# Finding the pressure at which Al4Ni2W3 (C222) reaches a target lattice parameter b

The question is at which pressure the lattice parameter b of Al4Ni2W3 (C222) reaches 8.1061 Å, within 0.0060 Å. We answer it with PET-OMat-S calculations in UPET. The available runs are at 0, 2.5, 5 and 7.5 GPa only.

The first calculation is at 2.5 GPa, and it gives 8.1397 Å.
The value so far is too high. Since pressure usually shortens the lattice parameters, the next setting to try is 7.5 GPa, and it gives 8.0681 Å.
The linear estimate from the last two runs is about 4.8 GPa. The nearest setting we can use is 5 GPa: 8.1029 Å.
The result matches 8.1061 Å within the tolerance, which ends the search after three runs.